One candidate at a time, PBE+D3(BJ) runs in VASP look for a crystal among 12 sheets that contain chlorine with an ionisation energy of 5.1 eV, within 0.1 eV.

From earlier calculations, the candidates have the following band gaps:

| candidate | form | band gap (eV) |
|---|---|---|
| AlClO | single layer | 5.91 |
| Re3S4Cl | single layer | 1.48 |
| Al2PCl | 2 layers | 0.67 |
| TiCdCl6 | 2 layers | 1.99 |
| AlGaCl6 | single layer | 3.97 |
| TiNiCl6 | single layer | 1.35 |
| YScCl6 | single layer | 4.16 |
| Mg2ZnCl6 | single layer | 5.07 |
| ZrNCl | 2 layers | 1.84 |
| ScCl3 | 3 layers | 3.76 |
| CuTe2Cl | single layer | 0.86 |
| LuYCl6 | 3 layers | 4.84 |

Earlier results for sheets that contain chlorine show that a larger band gap mostly goes with a higher ionisation energy, which guides the choice.

First up is LuYCl6, at 8.2 eV.

This is too high. The next candidate should have a smaller band gap. CuTe2Cl, at 0.86 eV, gives 5.0 eV.

This crystal fits the target, so the search stops here.